Which of 15 crystals that contain gallium has a shear modulus of 31.2 GPa, within 1.0 GPa? I calculated the shear modulus with WC in SIESTA, one candidate at a time. Earlier calculations give the mean nearest-neighbour distance of all candidates, as listed below.

```
candidate      structure  mean nearest-neighbour distance (Å)
AlGaBi2             P3m1                               2.7597
Al3Ga               Cmmm                               2.8338
Ga2Pt       antifluorite                               2.5816
Al2GaInSe6            R3                               2.5638
Ga4As3P            P-43m                               2.4241
AlGa2Sb3           I-4m2                               2.6659
GaP          zinc blende                               2.3707
Ga2AsP              P3m1                               2.3981
GaInBiAs            Pmm2                               2.6325
GaInN2             P-4m2                               2.0288
GaCuTe2            I-42d                               2.5937
GaAlSb2             P3m1                               2.6693
GaCuSe2            I-42d                               2.4215
GaAs         zinc blende                               2.4706
Ga3InSb4           P-43m                               2.6968
```

For crystals that contain gallium, earlier results indicate that a larger mean nearest-neighbour distance mostly goes with a smaller value of shear modulus, and I chose the candidates with this in mind.

1. For the first candidate, GaCuTe2, the shear modulus is 25.6 GPa.
2. Too low, so I looked for a smaller mean nearest-neighbour distance and took GaAs (2.4706 Å). The result is 41.8 GPa.
3. A straight line through the last two results puts the target at a mean nearest-neighbour distance of about 2.5511 Å. Of the remaining candidates, Al2GaInSe6 comes nearest, at 2.5638 Å. It gives 31.1 GPa.

I therefore take this crystal as the answer to the search, after three runs in total.